### Finding the strain along [001] under uniaxial stress at which Y2Ti2O7 (Fd-3m) attains a chosen volume per atom

This section concerns the strain along [001] under uniaxial stress needed for the volume per atom of Y2Ti2O7 (Fd-3m) to reach 11.42 Å³, within a tolerance of 0.01 Å³. I ran PBEsol calculations in VASP at successive settings. Calculations can be carried out only at the following settings: -2.25, -1.5, -0.75 and 0 %.

I started the search at 0 %, which gave 11.54 Å³. The value obtained so far was too high. Since stretching a crystal usually gives it more volume, I chose -1.5 % as the next setting, which gave 11.46 Å³. A linear estimate from the last two runs places the target near -2.25 %. I therefore ran at -2.25 %, the closest setting available, and obtained 11.42 Å³. This is close enough to 11.42 Å³ to fall within the tolerance, so no further runs were needed.